# Si5Sn7 (P3m1): finding the strain along [11-20] under uniaxial stress that gives the wanted uniaxial stress

Using SevenNet-l3i5 in SevenNet, I searched for the strain along [11-20] under uniaxial stress at which Si5Sn7 (P3m1) has a uniaxial stress of −1.054 GPa, to within 0.100 GPa. The available runs cover -2.4, -1.2, +1.2 and +2.4 % and nothing in between.

The run at +1.2 % comes out at 0.529 GPa. With the value too high, I used what is known from physics: more stretching needs more tensile stress. That pointed me to −2.4 %, and the run gave −1.091 GPa. That is within the tolerance, so I ended the search here after two runs. Between the runs, the interpolated setting for exactly −1.054 GPa is about −2.32 %.